The question is at which strain along [1-100] under uniaxial stress the density of BN (wurtzite) equals 3.422 g/cm³, to within 0.007 g/cm³. It is answered by PBE calculations carried out in Quantum ESPRESSO. Runs are available only at the following settings: -2.4, -1.2, 0, +1.2 and +2.4 %.

First run: setting 0 %, result 3.453 g/cm³. Because stretching a crystal usually lowers its density, and the value obtained so far is too high, the search moves to +2.4 %. This run gives 3.386 g/cm³.

From a linear estimate the target lies at about +1.1 %. At +1.2 %, the nearest available setting, the value is 3.420 g/cm³. This value lies within the tolerance around the target of 3.422 g/cm³, so the search stops here.